The target is a density of 6.3 g/cm³, within 0.2 g/cm³, among 12 crystals of three elements. Each candidate is calculated in turn with HSE06+D3, using VASP.

Below, the candidates appear with their mean atomic mass, which is known in advance.

```
candidate	structure	mean atomic mass (u)
Bi3SbS8	Cm	84
ZrSn3Se8	P2/m	90
MgAl2Se4	R-3m	56
H12C11S	P-1	7
SeCO	R3m	36
WMoSe4	Amm2	99
In2TeSe	P3m1	109
H6C8O	P2_1	8
ZrHfSe6	P-1	93
Si2SeS3	P-3m1	39
Al2SeS	Cm	41
Pt3SnS8	P-3m1	80
```

Among crystals of three elements, a higher mean atomic mass has mostly gone with a higher density in earlier results, and the search uses this to choose.

WMoSe4 comes first. Its density is 8.1 g/cm³.

Since the result exceeds the target, Bi3SbS8 follows, its mean atomic mass being lower at 84 u. The result is 5.8 g/cm³.

From a linear estimate the target lies near a mean atomic mass of 87 u. Among the candidates left, ZrSn3Se8 at 90 u is closest. It returns 5.6 g/cm³.

With ZrSn3Se8, the result moves the wrong way, which shows that mean atomic mass alone does not decide the outcome. Since the result falls short of the target, ZrHfSe6 follows, its mean atomic mass being higher at 93 u. The result is 6.4 g/cm³.

This crystal matches the target of 6.3 g/cm³ and is the one that was looked for. The search ends after four runs.